### Selecting from crystals that contain gold by product of resistivity and mean free path

The aim was to find, among 14 crystals that contain gold, a crystal with a product of resistivity and mean free path of 10.895 ×10⁻¹⁶ Ω m² within 0.300 ×10⁻¹⁶ Ω m². Calculations used PBE in VASP, one candidate after another. The table below lists the volume per atom of each candidate from earlier calculations.

| candidate | structure | volume per atom (Å³) |
|---|---|---|
| Li2GaAu | F-43m | 15.139 |
| Mg2AgAu | Heusler | 18.139 |
| YAu | CsCl type | 23.394 |
| LuInAu2 | Heusler | 20.834 |
| LiAu3 | Cu3Au type | 16.685 |
| InAu2Sb | P-6m2 | 23.665 |
| TiAu4 | I4/m | 17.326 |
| AuHg | NiAs type | 23.980 |
| AuW3 | Fm-3m | 16.586 |
| CuAuSnBi | P3m1 | 22.980 |
| MnAu4 | I4/m | 17.283 |
| CdAu | NiAs type | 23.125 |
| Ni3AuSn2 | P-3m1 | 15.315 |
| AuW | CsCl type | 16.868 |

The choice of candidates followed a trend from earlier results for crystals that contain gold. In these, the volume per atom and the product of resistivity and mean free path mostly rise together.

Mg2AgAu was calculated first. It gives 9.776 ×10⁻¹⁶ Ω m². The result falls short of the target. LuInAu2, with its larger volume per atom of 20.834 Å³, gives 10.804 ×10⁻¹⁶ Ω m². Its value matches 10.895 ×10⁻¹⁶ Ω m² within the tolerance, so this crystal is the one we looked for.